### Selecting from crystals that contain bromine by density

Which of 10 crystals that contain bromine has a density of 4.45 g/cm³, within 0.20 g/cm³? The density is calculated for one candidate at a time with PBE+D3(BJ) in VASP 6.6.1. Known values of mean atomic mass for all candidates:

```
candidate      structure  mean atomic mass (u)
LiBiBr4             R-3m                  89.3
Ta2PBrN2              Pc                  83.5
CuBr            I4_1/amd                  71.7
YBr3                C2/m                  82.2
TiBr3                P-1                  71.9
Rb3KSe2Br6Cl6        R3m                  63.6
ZnCdBr2Cl2            Cm                  68.1
TaAsBr             P-3m1                 111.9
BeBrCl              Pbam                  41.5
TaPtAs2Br2            Pm                 114.3
```

Since earlier results for crystals that contain bromine show a higher density mostly where the mean atomic mass is higher, the candidates are chosen with this in mind.

The search begins with TaPtAs2Br2, which gives 8.51 g/cm³.

With the value above the target, TiBr3 is tried next for its lower mean atomic mass of 71.9 u. The result is 4.49 g/cm³.

The target of 4.45 g/cm³ is met within the tolerance by this crystal, and no further candidates are needed.